Which biaxial strain in the (0001) plane brings the effective hole mass of Mo2Te3Se (P3m1) to 1.54 mₑ, give or take 0.04 mₑ? Runs with PBE in PySCF 2.15.1 settle it. All geometries had first been relaxed with PBE+D3(BJ), a different method from the one used here. The available runs cover -1.5, -0.75, 0, +0.75 and +1.5 % and nothing in between.

At 0 %, the first calculation yields 1.34 mₑ. The result lies below the target, and one run cannot tell whether to raise or lower the setting. A second run at -0.75 % probes this and gives 1.53 mₑ. With the target reached within the tolerance, no further runs are needed. In total the search took two runs.